Which biaxial strain in its plane gives HfTiS4 (single layer) an ionisation energy of 6.73 eV, to within 0.01 eV? Runs with HSE06 in VASP settle the question. The structures come from an earlier relaxation with PBE, not with the method used here. You can run the calculation only at 0, +1, +2 and +3 %.

A first calculation at 0 % gives 6.63 eV. Since the first run sits at an end of the available range and falls short of the target, the search continues on the one side that is left. The next run uses +2 % and gives 6.81 eV. A straight line through the two latest points meets the target at roughly +1.1 %. At +1 %, the nearest setting, the result is 6.72 eV. This lies within the tolerance, so the search stops.